Which of 11 crystals that contain gallium has a maximum zone-centre phonon frequency without LO shift of 214 cm⁻¹, to within 20 cm⁻¹? To answer this, the maximum zone-centre phonon frequency without LO shift is calculated candidate by candidate with MACE-MPA-0, using MACE 0.3.16. For each candidate, the mean nearest-neighbour distance is already known from previous calculations, as the table shows.

```
candidate           mean nearest-neighbour distance (Å)
GaNi3Bi (P-6m2)                                  2.4364
Al3GaO6 (R3)                                     1.8840
V4GaNi4Si3 (P-43m)                               2.3694
Ga4P3N (Amm2)                                    2.1893
ZnGa2GeO6 (P4/mmm)                               1.9964
Al2Ga4SbAs5 (P3m1)                               2.4956
Al3GaIn3Sb7 (R3m)                                2.7348
CaGa5 (F-43m)                                    2.9421
Ga4InSb4P (I-4)                                  2.5624
GaInS2 (I222)                                    2.5747
YGa3N4 (Cmmm)                                    2.1399
```

For crystals that contain gallium, earlier results indicate that a larger mean nearest-neighbour distance mostly comes with a lower maximum zone-centre phonon frequency without LO shift, so the next candidate is picked accordingly.

The search starts with Al3GaO6, whose maximum zone-centre phonon frequency without LO shift is calculated to be 708 cm⁻¹.

Because the last result is too high, we move to Al3GaIn3Sb7, whose mean nearest-neighbour distance of 2.7348 Å is larger. The calculation yields 283 cm⁻¹.

The straight line through the last two results hits the target near 2.8729 Å in mean nearest-neighbour distance. Of the crystals left, CaGa5 is nearest, with 2.9421 Å. It comes out at 208 cm⁻¹.

The crystal therefore matches the target within the tolerance and is the one the search was looking for.